A target defect formation energy among point defects in crystals that contain tellurium

The question now is which of 12 point defects in crystals that contain tellurium has a defect formation energy of 1.4 eV, to within 0.1 eV. I calculate the defect formation energy with PBEsol in VASP, one candidate at a time.

The table below lists the maximum shift of a host atom of every candidate, taken from earlier calculations.

```
candidate,crystal structure,defect,max. shift of a host atom (Å)
Ge3Sn2Te2Se3,Cm,"Sn-on-Ge antisite (site 1 of 3), cell of 30 atoms",0.115
CdHgTeSe,R3m,"Te vacancy, cell of 27 atoms",3.024
AgAuTe4,P2/c,"H interstitial, cell of 25 atoms",0.337
SnPb3TeSe2S,Pmmm,"Se vacancy, cell of 31 atoms",0.273
GeBiSbTe4,–,"Bi-on-Te antisite (next to 3 Bi), sheet, cell of 28 atoms",0.114
Cd3TeSeS,P3m1,"Se vacancy, −1.5% biaxial strain in the (0001) plane, cell of 23 atoms",0.855
BiSbTe2Se,–,"Te vacancy (next to 2 Bi and 1 Sb), sheet, cell of 19 atoms",0.233
NaSbTeSe,R3m,"Se-on-Sb antisite, cell of 28 atoms",0.186
PtTeSe,P3m1,"Se-on-Te antisite, cell of 27 atoms",0.046
HgCdTe2,P3m1,"Hg-on-Cd antisite, cell of 36 atoms",0.010
PdTe,NiAs type,"Pd interstitial, cell of 33 atoms",0.183
InAgTeS,R3m,"Ag-on-Te antisite, cell of 28 atoms",0.158
```

Among point defects in crystals that contain tellurium, a larger maximum shift of a host atom has mostly gone with a higher defect formation energy in earlier results, so I let that steer the search. To begin, I calculate the Se-on-Sb antisite in NaSbTeSe and obtain a defect formation energy of 1.7 eV. Too high, then. I move to the Se-on-Te antisite in PtTeSe, whose maximum shift of a host atom is smaller at 0.046 Å, and get 0.1 eV. Since the value lies below the target, I choose a crystal with a larger maximum shift of a host atom. This is the Pd interstitial in PdTe (0.183 Å), which gives 1.4 eV. This is near enough to 1.4 eV, and I take this crystal as the one sought.